For MgGaInO4 (R3m), the biaxial strain in the (0001) plane is varied until the in-plane stress comes to −5.0 GPa within 0.5 GPa, with each run calculated by PET-OMAD-S+D3(BJ) in UPET. At present, the calculations can be carried out at -1.6, -0.8, +0.8 and +1.6 % only.

A first run at −0.8 % comes out at −2.4 GPa.

Our value at this stage is too high, and more stretching needs more tensile stress. The next setting is therefore −1.6 %, with a result of −4.9 GPa.

With this result inside the tolerance, no further runs are needed.